### The formation energy of Hf3Co2Si3 (Cmcm) as a function of the share of Co replaced by Ni

Calculations with SevenNet-l3i5 in SevenNet are used to find a share of Co replaced by Ni for Hf3Co2Si3 (Cmcm). At that setting, the formation energy should equal -0.888 eV/atom within 0.001 eV/atom. Runs are possible at 0, 25, 50, 75 and 100 %, and at no other setting.

At 0 %, the starting point, the value is -0.868 eV/atom. The value from the first run is too high. That run used the outermost setting, so nothing lies further in that direction. We therefore turn to 25 %, and obtain -0.876 eV/atom. This moved toward the target but stopped short. A run further along, at 75 %, gives -0.888 eV/atom. This is within the tolerance. No further run is needed.

The table below lists all runs described above, in the order in which they were made.

```
share replaced (%)  formation energy (eV/atom)
0                                       -0.868
25                                      -0.876
75                                      -0.888
```